Screening crystals of three elements for a target net spin moment per atom

I want to find, among 12 crystals of three elements, one with a net spin moment per atom of 0.355 μB, within 0.050 μB. I compute the candidates one after another with PBE in Quantum ESPRESSO. For the structures, I used those obtained earlier by relaxation with PBEsol.

For each candidate the density of states near the Fermi level is available from earlier calculations and is listed here.

```
candidate         DOS within 0.2 eV of the Fermi level (states/eV per atom)
YCoNi4 (Cmmm)                                                         1.117
MnCoPt2 (P3m1)                                                        0.959
Nb2VN3 (Immm)                                                         0.573
Ta2CrN3 (P-62m)                                                       0.283
NbVO4 (P-4m2)                                                         0.274
VCo4Ru5 (P4/mmm)                                                      1.345
Co3Cu3Sn2 (Pmm2)                                                      0.923
Fe2WB4 (Immm)                                                         0.491
Fe2CoNi (Pmmm)                                                        0.963
VCrAs2 (P-3m1)                                                        0.658
TiCrN2 (P4/mmm)                                                       0.352
CoNiPd (P3m1)                                                         1.177
```

Guide for the search: among crystals of three elements, earlier results show that a higher density of states near the Fermi level mostly comes with a larger net spin moment per atom. I start with VCo4Ru5. Its net spin moment per atom comes out as 0.725 μB. The last value is too high. I continue with YCoNi4, whose density of states near the Fermi level of 1.117 states/eV per atom is lower, and get 0.463 μB. The linear estimate points to a density of states near the Fermi level of about 1.023 states/eV per atom. I take Fe2CoNi, whose density of states near the Fermi level of 0.963 states/eV per atom is nearest among the remaining ones, and get 1.810 μB. For Fe2CoNi, the value went the wrong way, contrary to the rule of thumb, so the density of states near the Fermi level does not decide everything. I go on. With the result above the target, I go to a lower density of states near the Fermi level and calculate NbVO4 (0.274 states/eV per atom). It gives 0.328 μB. That matches the target of 0.355 μB within the tolerance, and I stop after four runs.